### Solution: choosing the thickness of a hydrogen-capped film with (001) faces that gives Si (diamond) its wanted electron affinity

Sought is the thickness of a hydrogen-capped film with (001) faces that brings the electron affinity of Si (diamond) to 3.74 eV, to within 0.03 eV, as calculated with PBEsol in Quantum ESPRESSO. Runs can be done only at 4.1, 8.2, 12.2 and 16.3 Å.

To begin, 4.1 Å is tried, giving 3.51 eV.

Result of the first run: too low, at an extreme setting. That leaves the settings on one side only. Next: 12.2 Å, which gives 3.97 eV.

Since the target falls between the values at 4.1 Å and 12.2 Å, 8.2 Å is tried, giving 3.75 eV.

Here the result meets the target of 3.74 eV within the tolerance, and the search is finished.

The table below collects every run from the steps above, in the order they were carried out.

| thickness (Å) | electron affinity (eV) |
|---|---|
| 4.1 | 3.51 |
| 12.2 | 3.97 |
| 8.2 | 3.75 |